Search for the pressure that gives HfSnSe4 (P-4m2) the wanted change in volume per atom

For HfSnSe4 (P-4m2), the pressure was sought at which the calculated change in volume per atom equals -1.82 % within 0.10 %. All runs used PBE in CP2K. Runs are restricted to 0.5, 1, 1.5 and 2 GPa.

At 1.5 GPa, the initial value is -2.62 %. To see which way to move from a value that is too low, the setting is changed to 1 GPa, where the result is -1.80 %. The result meets the target of -1.82 % within the tolerance, which ends the search. Exactly -1.82 % would correspond to about 1.012 GPa, as interpolation between the runs shows.